## Tuning the minimum direct gap of Li2Se (antifluorite) by pressure

Using VASP 6.6.1 with G0W0@PBEsol, we searched for the pressure that brought the minimum direct gap of Li2Se (antifluorite) to 5.208 eV, within a tolerance of 0.040 eV. The crystal structures had been relaxed with PBEsol before these calculations. Only the settings 0, 2, 4, 6 and 8 GPa were available for the calculations.

A first calculation was performed at 0 GPa and yielded 4.958 eV. With the first result too low at an end of the available range, all remaining candidates lay on a single side. 4 GPa was tried next and gave 5.400 eV. A linear estimate based on the last two runs gave about 2.3 GPa, and the next calculation was made at the nearest setting, 2 GPa. It gave 5.198 eV. With this value within the tolerance, the search ended.

For reference, the complete set of runs is tabulated below in the order of execution.

| pressure (GPa) | minimum direct gap (eV) |
|---|---|
| 0 | 4.958 |
| 4 | 5.400 |
| 2 | 5.198 |